Finding the biaxial strain in the (0001) plane that gives AlGaIn4Sb6 (P3m1) a wanted mean nearest-neighbour distance

At which biaxial strain in the (0001) plane does the mean nearest-neighbour distance of AlGaIn4Sb6 (P3m1) reach 2.755 Å, within 0.001 Å? We answer this with PBE calculations in VASP. Keep in mind that runs can be done at -2.4, -1.6, -0.8 and 0 % and nowhere in between.

A first run at 0 % gives 2.783 Å. The value is too high. Since stretching a crystal usually moves its atoms apart, the next setting to try is −1.6 %, which gives 2.765 Å. From the last two runs, a linear estimate puts the target at about −2.49 %. At −2.4 %, the nearest available setting, the result is 2.755 Å. That is close enough to 2.755 Å, so we stop.